A crystal with a set maximum zone-centre phonon frequency without LO shift among crystals that contain sodium

Among 10 crystals that contain sodium, one with a maximum zone-centre phonon frequency without LO shift of 527 cm⁻¹, within 20 cm⁻¹, is sought. Each candidate gets a separate PET-MAD-S 1.6 calculation in UPET.

For guidance, the mean atomic mass of each candidate is given here.

```json
[
  {"candidate": "BaNa4S2Cl2", "structure": "P4/mmm", "mean atomic mass (u)": 40.5},
  {"candidate": "BaNaGaF6", "structure": "P312", "mean atomic mass (u)": 38.2},
  {"candidate": "NaAgF2", "structure": "P3m1", "mean atomic mass (u)": 42.2},
  {"candidate": "KNaGeF6", "structure": "F-43m", "mean atomic mass (u)": 27.6},
  {"candidate": "Ba2Na2CS", "structure": "P-6m2", "mean atomic mass (u)": 60.8},
  {"candidate": "NaLiB2H8", "structure": "Amm2", "mean atomic mass (u)": 5.0},
  {"candidate": "Na4AuBiS4", "structure": "C2/m", "mean atomic mass (u)": 62.6},
  {"candidate": "Na2TiWO6", "structure": "P4/mmm", "mean atomic mass (u)": 37.4},
  {"candidate": "NaF", "structure": "rock salt", "mean atomic mass (u)": 21.0},
  {"candidate": "NaYAu5Ir5", "structure": "Cmm2", "mean atomic mass (u)": 171.5}
]
```

For crystals that contain sodium, earlier results show mean atomic mass and maximum zone-centre phonon frequency without LO shift mostly moving in opposite directions. A higher mean atomic mass therefore points to a lower maximum zone-centre phonon frequency without LO shift.

1. The first run, on BaNa4S2Cl2, yields 320 cm⁻¹.
2. Too low, so the search moves to a lower mean atomic mass and takes KNaGeF6 (27.6 u), which yields 622 cm⁻¹.
3. Linear estimate: a mean atomic mass of about 31.7 u. Nearest remaining candidate: Na2TiWO6, at 37.4 u, giving 837 cm⁻¹.
4. The value of Na2TiWO6 went the wrong way, so the mean atomic mass does not settle the result on its own. The search continues. Since the result lies above the target, BaNaGaF6 comes next, with a higher mean atomic mass of 38.2 u. Its value is 531 cm⁻¹.

That matches the target of 527 cm⁻¹, so this is the crystal sought. The search ends after four runs.